Target: volume per atom of FeCoNiPd (P2/m) equal to 12.31 Å³, tolerance 0.01 Å³. Variable: biaxial strain in the (001) plane. Method: CHGNet 0.3.0. Program: the chgnet package. Runs are available only at the following settings: -0.5, 0, +0.5 and +1 %.

Starting at 0 %, the result is 12.26 Å³.

The current result is too low. It is known that stretching a crystal usually gives it more volume. Accordingly, +1 % is chosen next. Result: 12.38 Å³.

Assuming a linear dependence between the last two runs gives +0.42 %. The closest setting available, +0.5 %, yields 12.32 Å³.

This value lies within the tolerance around the target of 12.31 Å³, so the search stops here.